# Searching crystals that contain aluminium for a given transverse speed of sound

A crystal is sought among 12 crystals that contain aluminium whose transverse speed of sound lies within 0.1 km/s of 2.4 km/s. The candidates are calculated in turn with PET-OMat-S, run in UPET 0.3.1. The volume per atom of each candidate is known from earlier calculations and is listed below.

| candidate | structure | volume per atom (Å³) |
|---|---|---|
| Al4NiIrRu2 | R-3m | 13.2 |
| NbAlNiCu | P4mm | 13.6 |
| TaAlCoNi | P4mm | 13.0 |
| Ti2TaAlRu4 | P4/mmm | 14.7 |
| Al2SbAs | Pmn2_1 | 26.7 |
| AlGa5Sb3As2P | Pm | 26.3 |
| Al3InSb3As | R3m | 29.9 |
| Al5Ni | C2/m | 14.9 |
| AlCuIr | half-Heusler | 15.3 |
| LaAl2As2 | P-3m1 | 22.9 |
| La2Al3Fe | R-3m | 21.2 |
| RbAlO2 | Fd-3m | 16.7 |

For crystals that contain aluminium, earlier results suggest that a larger volume per atom usually comes with a lower transverse speed of sound, so the choice follows that trend.

The search begins with Al5Ni, and the result is 3.2 km/s. This is too high, so a crystal with a larger volume per atom is taken next: La2Al3Fe, with 21.2 Å³. It gives 2.7 km/s. Joining the last two results by a straight line gives a volume per atom of about 25.0 Å³ for the target. Among those left, AlGa5Sb3As2P is closest, at 26.3 Å³, and it gives 2.6 km/s. The value is too high. Moving to a larger volume per atom, we calculate Al2SbAs, whose volume per atom is 26.7 Å³, and obtain 2.9 km/s. The result for Al2SbAs departs from the expected trend and takes the value away from the target, so the volume per atom cannot be all that matters. The search continues. A candidate with a larger volume per atom should bring the value down. The next one is Al3InSb3As, whose volume per atom is 29.9 Å³, and it gives 2.5 km/s. Since this value is within the tolerance of the target, the crystal is the one sought, found after five runs.